The task is to find a biaxial strain in the (0001) plane for GaInN2 (R-3m). At that biaxial strain in the (0001) plane, the mean nearest-neighbour distance should be 2.1656 Å, within 0.0020 Å. Calculations with PBEsol in VASP answer this. The settings at which a calculation may be performed are restricted to -3, -2, -1 and 0 %.

The first result is 2.1893 Å. It comes from the run at 0 %. So far the result was too high. It is known that stretching a crystal usually moves its atoms apart. That pointed to -2 % as the next setting. The run gave 2.1652 Å. The target is met within the tolerance. That ends the search after two runs. The runs can be interpolated. They place the exact value of 2.1656 Å near -1.97 %.